### Matching a desired formation energy among crystals of space group P4/nbm that contain oxygen

The task is to pick out, among 11 crystals of space group P4/nbm that contain oxygen, one with a formation energy of -0.914 eV/atom, within 0.100 eV/atom. Each candidate is calculated in turn with PBE in VASP 6.6.1.

Each candidate's mean nearest-neighbour distance has been calculated before, and those values are collected below.

```
candidate,mean nearest-neighbour distance (Å)
ZrGeO4,1.877
ZrTiO4,1.932
GeCO4,1.543
ZrNbO4,2.015
HfTiO4,1.930
BaSn2PbO6,2.218
LaAl2BiO6,2.033
PbCO4,1.586
ZrHfO4,2.086
SiCO4,1.526
SnCO4,1.559
```

For crystals of space group P4/nbm that contain oxygen, previous calculations show that those with a larger mean nearest-neighbour distance usually have a lower formation energy, and the search makes use of this trend. The first candidate is LaAl2BiO6, and its formation energy comes out at -2.683 eV/atom. The result falls short, which calls for a crystal with a smaller mean nearest-neighbour distance. The choice falls on SnCO4, at 1.559 Å, and the calculation gives -0.939 eV/atom. The result sits close enough to the target to settle the matter, and the search ends with this crystal after two runs.